The target is a mean nearest-neighbour distance of 2.4544 Å for NiSb2 (Pnnm), within 0.0030 Å, and the setting to find is the thickness of a film with (100) faces. The runs used PET-OMat-S in UPET 0.3.1. Runs are possible only at 5.2, 7.8, 10.4 and 13.1 Å.

I started at 7.8 Å, which gives 2.4712 Å. This is above the target, and the direction is not yet known. A second run at 13.1 Å gives 2.5054 Å. Wrong direction. The next run is at 5.2 Å, on the opposite side, and gives 2.4525 Å. That is close enough to 2.4544 Å, so no further runs are needed.

The table lists every run from the steps above, in order.

| thickness (Å) | mean nearest-neighbour distance (Å) |
|---|---|
| 7.8 | 2.4712 |
| 13.1 | 2.5054 |
| 5.2 | 2.4525 |